Which of 12 crystals that contain copper has an effective electron mass of 0.877 mₑ, within 0.030 mₑ? We calculate the effective electron mass one candidate at a time with r2SCAN in VASP. All structures had previously been relaxed with PBE, a different method from the one used for the properties. The minimum direct gap of each candidate is known from earlier calculations and is listed in the following table.

| candidate | minimum direct gap (eV) |
|---|---|
| AlGaCu2O4 (P-3m1) | 2.4 |
| NaLi2TiCuSe4 (P-42m) | 2.1 |
| NaLi2HfCuSe4 (P-42m) | 2.8 |
| CuSbS2 (C2/c) | 1.3 |
| InCu7O4 (P2/m) | 0.9 |
| AlInCu2O4 (Imm2) | 1.3 |
| CoCuSeO (R3m) | 1.2 |
| Zn2AlCuSe4 (I-42m) | 1.3 |
| AlGaCu2O4 (P2/m) | 1.6 |
| Cu5Br4Cl (I4/mmm) | 1.5 |
| CuAgCl2 (P3m1) | 0.6 |
| CuSbSO (R3m) | 1.6 |

For crystals that contain copper, earlier results indicate that the effective electron mass is mostly larger where the minimum direct gap is larger, and the search made use of this.

1. The first candidate is Cu5Br4Cl, whose effective electron mass comes out as 0.218 mₑ.
2. The result is below the target, so AlGaCu2O4 (P-3m1), with a larger minimum direct gap of 2.4 eV, is calculated next and gives 0.539 mₑ.
3. With the result too low, the search moves to NaLi2HfCuSe4, whose minimum direct gap of 2.8 eV is larger, and obtains 0.875 mₑ.

The search thus ends with this crystal as the one that was sought.